This entry documents a search among 9 crystals of space group P-62m that contain copper for a formation energy of −0.55 eV/atom (tolerance 0.03 eV/atom), evaluating candidates individually with PBEsol in the unnamed code.

The mean nearest-neighbour distance of each candidate is known from earlier calculations and is listed below.

| candidate | mean nearest-neighbour distance (Å) |
|---|---|
| ScCuSi | 2.54 |
| Zr3Al3Cu2Pd | 2.60 |
| Cu2Ge | 2.49 |
| Cu2Si | 2.46 |
| Zr3Al3Cu2Pt | 2.60 |
| Zr3Al3NiCu2 | 2.56 |
| Zr3Al3Cu2Rh | 2.59 |
| ScCuGe | 2.58 |
| AlCu5 | 2.55 |

The search draws on a tendency seen in earlier results for crystals of space group P-62m that contain copper, where those with a larger mean nearest-neighbour distance mostly have a lower formation energy.

The search starts with Zr3Al3Cu2Pt, which gives −0.67 eV/atom. Since the result is below target, ScCuGe is chosen for its smaller mean nearest-neighbour distance of 2.58 Å. It gives −0.72 eV/atom. The result for ScCuGe moved away from the target, contrary to the rule of thumb. The mean nearest-neighbour distance therefore does not determine the outcome alone. Since the result is below target, AlCu5 is chosen for its smaller mean nearest-neighbour distance of 2.55 Å. It gives −0.14 eV/atom. The straight line through the two most recent results reaches the target at a mean nearest-neighbour distance of about 2.57 Å. Zr3Al3NiCu2, whose mean nearest-neighbour distance of 2.56 Å is nearest, yields −0.55 eV/atom. As the result falls within the tolerance, this crystal is the one the search was for.